Problem: 12 crystals that contain oxygen are candidates for a mean nearest-neighbour distance of 1.968 Å, within 0.020 Å. We calculate them one by one with WC in SIESTA.

Known beforehand is the mean atomic mass of every candidate:

```
candidate,mean atomic mass (u)
MoSO (P4/nmm),48.00
La3TiBi2O9 (Cmmm),68.44
Al2GaInO6 (Cm),33.45
HfTi2SnO8 (Imm2),43.41
NbPO5 (P4/nmm),29.12
GeO2 (Fd-3m),34.88
Zr2HfTiO8 (P-42m),44.73
BaTiB2O6 (R-3),30.28
NaLuTi2O6 (Amm2),38.97
Ta2O5 (C2/c),63.13
Ca2AgOsO6 (Fm-3m),47.42
LaTiO3 (cubic perovskite),46.95
```

Earlier results for crystals that contain oxygen show that a higher mean atomic mass mostly goes with a larger mean nearest-neighbour distance. This guides the choice.

The search begins with NbPO5, giving 1.618 Å.

This is too low, so a crystal with a higher mean atomic mass comes next: MoSO, with a mean atomic mass of 48.00 u. It gives 2.249 Å.

The last two results, on a straight line, meet the target at a mean atomic mass of about 39.59 u. Nearest among those left: NaLuTi2O6, 38.97 u, giving 1.972 Å.

This is the crystal sought, found after three runs.